Task: find which of 12 crystals of space group Pmm2 had a transverse speed of sound of 1.7 km/s, within 0.1 km/s. The transverse speed of sound was calculated with MACE-MPA-0 in MACE, one candidate at a time.

Candidates, with their mean atomic mass already known:

| candidate | mean atomic mass (u) |
|---|---|
| Co3Rh | 69.93 |
| Li2TaNbO6 | 38.37 |
| GaB3SbAs3 | 56.08 |
| Ga6Bi5Sb | 132.08 |
| Al4SbAs2P | 51.31 |
| Fe5Ni4AgPt2 | 84.34 |
| CrMoN2 | 43.99 |
| Zr2Pt2SiGe3 | 102.32 |
| Al4As3P | 45.46 |
| CoNi6Pd | 64.69 |
| Ti2AgPd | 77.51 |
| Zr3HfC2N2 | 63.02 |

For crystals of space group Pmm2, earlier results showed mean atomic mass and transverse speed of sound moving in opposite directions: where the mean atomic mass was higher, the transverse speed of sound was mostly lower. The candidates were chosen accordingly. The first crystal calculated was Co3Rh, with a result of 3.2 km/s. The last result was above the target. Next was Zr2Pt2SiGe3, chosen for its higher mean atomic mass of 102.32 u, and it gave 2.3 km/s. Fitting a straight line to the last two results pointed to a mean atomic mass of about 123.91 u. Next was Ga6Bi5Sb, with 132.08 u, the nearest available. Result: 1.7 km/s. That matched the target of 1.7 km/s within the tolerance, and the search among crystals stopped here.